# Selecting a crystal from tungsten-doped crystals by its substitution energy

Which of 12 tungsten-doped crystals has a substitution energy of 0.242 eV, within 0.020 eV? We calculate the substitution energy one candidate at a time with PBE+D3(BJ) in VASP. The candidates and their distances to the site's neighbours, known from earlier calculations, are listed below.

```
candidate	crystal structure	defect	mean distance to neighbours (Å)
TaMoSe4	P-6m2	W-doped, −0.75% biaxial strain in the (0001) plane, cell of 24 atoms	2.5393
VMoS4	P-6m2	W-doped, cell of 24 atoms	2.3983
NbMoSe2S2	P3m1	W-doped, cell of 24 atoms	2.4790
NbMoSe4	P-6m2	W-doped, cell of 24 atoms	2.5429
Mo2SeS3	C2/m	W-doped, cell of 24 atoms	2.4418
MoTeSe	P-6m2	W-doped, cell of 24 atoms	2.7056
Ti2Se3S	P3m1	W-doped, cell of 24 atoms	2.5357
TaMoS4	P-6m2	W-doped, cell of 24 atoms	2.4150
MoTeS	P6_3mc	W-doped, cell of 24 atoms	2.5672
Mo2Se3S	P3m1	W-doped, cell of 24 atoms	2.5254
ReSnSeS3	P3m1	W-doped, cell of 24 atoms	2.4534
MoS2	P6_3/mmc	W-doped, cell of 24 atoms	2.4007
```

Among tungsten-doped crystals, a larger distance to the site's neighbours has mostly gone with a higher substitution energy in earlier results, which helped direct the search.

The first calculation, for W-doped ReSnSeS3, yields -0.979 eV.

The value falls short of the target, so the next candidate has a larger distance to the site's neighbours. This is W-doped MoTeSe, with 2.7056 Å, and it gives 0.599 eV.

This is too high, so a crystal with a smaller distance to the site's neighbours comes next: W-doped MoTeS, whose distance to the site's neighbours is 2.5672 Å. It gives 0.400 eV.

The result is above the target, so W-doped NbMoSe4, with a smaller distance to the site's neighbours of 2.5429 Å, is calculated next and gives 0.355 eV.

Following a linear estimate of about 2.4819 Å for the distance to the site's neighbours, we choose W-doped NbMoSe2S2, the closest remaining candidate at 2.4790 Å, and obtain 0.256 eV.

Its value matches the target of 0.242 eV within the tolerance, so this crystal is the one the search was looking for.